This search concerns 11 crystals of four elements, of which one with a shear modulus within 3.00 GPa of 79.26 GPa is to be found. Each candidate is evaluated separately in SevenNet 0.13.0 with SevenNet-0. The following values of mean nearest-neighbour distance were taken from earlier calculations on the candidates.

```json
[
  {"candidate": "MnCoNi5Cu (Pmmm)", "mean nearest-neighbour distance (Å)": 2.462},
  {"candidate": "AlGa4SbAs4 (R3m)", "mean nearest-neighbour distance (Å)": 2.497},
  {"candidate": "Cs3Mg3Br7Cl2 (C2/m)", "mean nearest-neighbour distance (Å)": 2.865},
  {"candidate": "TiAl2BiO6 (R3)", "mean nearest-neighbour distance (Å)": 1.965},
  {"candidate": "Bi4PIO4 (C2/m)", "mean nearest-neighbour distance (Å)": 2.465},
  {"candidate": "Si2GeSn3Se12 (P1)", "mean nearest-neighbour distance (Å)": 2.401},
  {"candidate": "ZrHfGe2O8 (I-4m2)", "mean nearest-neighbour distance (Å)": 1.828},
  {"candidate": "YPbPS (P4/mmm)", "mean nearest-neighbour distance (Å)": 2.903},
  {"candidate": "Y4ZnAs4O (P-43m)", "mean nearest-neighbour distance (Å)": 2.334},
  {"candidate": "Ni7PtSiGe7 (Cm)", "mean nearest-neighbour distance (Å)": 2.375},
  {"candidate": "Ba3ZrNb2O9 (Cmmm)", "mean nearest-neighbour distance (Å)": 2.245}
]
```

For crystals of four elements, earlier results indicate that the shear modulus is mostly lower where the mean nearest-neighbour distance is larger. The candidates are chosen on this basis.

The search begins with MnCoNi5Cu, giving 50.53 GPa. To bring the value up, the next pick had a smaller mean nearest-neighbour distance. It was TiAl2BiO6, whose mean nearest-neighbour distance was 1.965 Å, and the result was 67.76 GPa. Being below the target, the result points to a smaller mean nearest-neighbour distance. For ZrHfGe2O8 (mean nearest-neighbour distance 1.828 Å), the calculation gave 79.58 GPa. This is within the tolerance of the target, so this crystal is the one sought, and the search was ended after three runs.